For Sn4TeSe3 (single layer), the biaxial strain in its plane giving a band gap of 1.23 eV within 0.01 eV is located with SCAN+rVV10 calculations in VASP. The calculations were based on structures previously relaxed with HSE06. Calculations can be carried out only at 0, +0.75, +1.5 and +2.25 %.

Starting at 0 %, the result is 1.13 eV. With the end of the range already tried and found too low, the remaining settings all lay on one side. Of these, +1.5 % was chosen next. It gave 1.29 eV. Linear estimation from the last two runs gives about +0.94 %. The run is made at +0.75 %, the closest available, with the result 1.23 eV. Since the target is reached within the tolerance, the search is complete.